Among 10 films with (010) faces, the aim is to find one whose ionisation energy equals 5.13 eV to within 0.05 eV. Candidates are calculated one after another with PBEsol in GPAW 26.7.0. The structures were taken from an earlier relaxation with r2SCAN. For each candidate, the band gap is known from earlier calculations and is given below.

| candidate | crystal structure | film | band gap (eV) |
|---|---|---|---|
| Cd3SeS2(010) | Imm2 | 18.8 Å | 1.069 |
| Ga3In2As5(010) | Cm | 6.2 Å | 0.359 |
| Ga6As5P(010) | Cm | 6.0 Å | 0.320 |
| Ga2In2SbAs3(010) | Cm | 4.2 Å | 1.514 |
| Si2N2O(010) | Cmc2_1 | 5.5 Å | 2.915 |
| Al2GaAsP2(010) | Imm2 | 9.8 Å | 0.843 |
| Al3SbPN(010) | Cm | 3.6 Å | 1.775 |
| HgP4(010) | P2_1/c | 10.4 Å | 0.462 |
| TiO2(010) | Pbca | 9.2 Å | 2.438 |
| AlIn2Sb3(010) | Imm2 | 20.3 Å | 0.601 |

Earlier results for films with (010) faces show that those with a larger band gap mostly have a higher ionisation energy. This guides the choice of candidates.

First, TiO2(010) is calculated, giving an ionisation energy of 7.89 eV. Too high a value calls for a smaller band gap, so Ga6As5P(010) (0.320 eV) follows. It gives 5.10 eV. This crystal fulfils the condition, which concludes the search.